## Setting the formation energy of NaCu4S4 (P-3m1) by variation of share of S replaced by O

For NaCu4S4 (P-3m1), the share of S replaced by O is sought at which the formation energy equals -0.4207 eV/atom to within 0.0100 eV/atom. The formation energy is calculated with MACE-MPA-0 using MACE. Calculations could be carried out only at the following settings: 0, 25, 50, 75 and 100 %.

A first calculation was made at 0 %. It gave -0.3826 eV/atom. Because the first run was made at the extreme setting and its result was too high, the search can proceed in one direction only. The run at 50 % followed and gave -0.4594 eV/atom. A straight line through the last two runs reaches the target at about 25 %. The nearest available setting, 25 %, gave -0.4237 eV/atom. The target is thus met within the tolerance, and the search concludes.